The question here is which of 13 crystals that contain boron has a formation energy of -2.000 eV/atom, to within 0.050 eV/atom. I calculated the formation energy of the candidates one after another with PBE+D3(BJ), using GPAW.

Earlier calculations provide the mean nearest-neighbour distance for each of the candidates. These values are collected in the table below.

| candidate | mean nearest-neighbour distance (Å) |
|---|---|
| MgB2Br8 (P-3m1) | 2.081 |
| AlB3P4 (P-6m2) | 1.983 |
| InB5P6 (Amm2) | 1.898 |
| BPO4 (I222) | 1.519 |
| AlBSbAs (Pmm2) | 2.284 |
| BPS4 (I222) | 1.958 |
| AlB5As6 (Amm2) | 1.983 |
| B4AsN3 (P-6m2) | 1.621 |
| AlB3Sb4 (P-6m2) | 2.343 |
| B5SbP6 (Amm2) | 1.905 |
| InB2Sb3 (P-6m2) | 2.327 |
| Al3B3Sb2PN3 (P-62m) | 1.891 |
| AlB3P2N2 (P3m1) | 1.839 |

The choice of candidates was guided by earlier results for crystals that contain boron, in which a larger mean nearest-neighbour distance was mostly accompanied by a higher formation energy.

The first candidate was B5SbP6, for which I obtained a formation energy of 0.433 eV/atom. This is too high, so I turned to a crystal with a smaller mean nearest-neighbour distance: BPO4, whose mean nearest-neighbour distance is 1.519 Å. It gave -1.973 eV/atom. This agrees with -2.000 eV/atom within the tolerance, so no further candidates needed to be examined.